## Transverse speed of sound across a set of crystals that contain magnesium

Which of 10 crystals that contain magnesium has a transverse speed of sound of 3.9 km/s, within 0.1 km/s? The transverse speed of sound is calculated with PET-MAD-S 1.6+D3(BJ) in UPET, one candidate at a time. The volume per atom of each candidate, known from earlier calculations, is listed below.

```
candidate,structure,volume per atom (Å³)
Mg2Cd4TeS5,P3m1,25.581
Mg3Te2Se,I-4m2,30.542
Mg2Cd3HgTe6,C2,34.051
Mg5Hg2Te6Se,Imm2,32.441
MgCdHgS3,P3m1,24.338
Mg2Sn,antifluorite,25.125
MgSn2Br6,P-31m,31.024
Mg2Si,antifluorite,20.757
Mg2Ge,antifluorite,21.093
Mg5Te4S,I-4m2,30.608
```

Since earlier results for crystals that contain magnesium mostly pair a larger volume per atom with a lower transverse speed of sound, the candidates are chosen accordingly.

The first candidate is Mg2Si, with a transverse speed of sound of 5.0 km/s.

This is too high, so a crystal with a larger volume per atom is next: Mg2Sn, with a volume per atom of 25.125 Å³. It gives 3.0 km/s.

Joining the last two results by a straight line gives about 23.159 Å³ as the volume per atom for the target. MgCdHgS3, with 24.338 Å³, is nearest among those left and gives 1.7 km/s.

The result for MgCdHgS3 moved away from the target, against the rule of thumb, so the volume per atom is not all that counts. The search continues. Being below the target, this calls for a smaller volume per atom. Mg2Ge, at 21.093 Å³, gives 3.9 km/s.

The crystal matches the target value 3.9 km/s within the tolerance, which ends the search.